### Reaching a target volume per atom in ZrTi9Ge6 (Amm2) through the pressure

The task is to find the pressure that gives ZrTi9Ge6 (Amm2) a volume per atom of 15.43 Å³ within 0.05 Å³. Each run is an r2SCAN calculation in GPAW. We can run the calculations at 0, 3, 6 and 9 GPa and at no other setting.

At 0 GPa, the first calculation gives 16.36 Å³.

So far the value is too high. The next setting follows from the fact that pressure lowers the volume per atom, which points to 6 GPa. Its result is 15.73 Å³.

From the last two runs, a linear estimate lands at about 8.9 GPa. At 9 GPa, the closest setting available, the result is 15.45 Å³.

That meets the target within the tolerance, and the search ends there.